### The density of W (bcc) as a function of share of W replaced by Ag

The aim was to find the share of W replaced by Ag at which the density of W (bcc) came to 12.1 g/cm³, within 0.5 g/cm³. The runs used PBEsol in VASP. Only a fixed set of settings was available for the simulations: 0, 25, 50, 75 and 100 %.

A first calculation at 0 % yielded 19.4 g/cm³. The first run had used the setting at one end of the range, and its value came out too high. That left only settings on one side, so the next run used 50 %, which gave 15.1 g/cm³. The last two runs, joined by a straight line, pointed to roughly 85 %. At 75 %, the closest setting on offer, the result was 13.0 g/cm³. That step went the right way but not far enough, so the next run was at 100 %, further on. It gave 10.7 g/cm³. The search ended without a match. Between 75 % and 100 %, adjacent in the list of settings, the result passed through 12.1 g/cm³, but neither run was close enough. The nearer result belonged to 75 %, at 13.0 g/cm³. Drawing a straight line between the two suggested the target would be reached at roughly 85 %.

For reference, the runs appear below in the sequence in which they were performed.

\begin{tabular}{lr}
\hline
share replaced (\%) & density (g/cm³) \\
\hline
0 & 19.4 \\
50 & 15.1 \\
75 & 13.0 \\
100 & 10.7 \\
\hline
\end{tabular}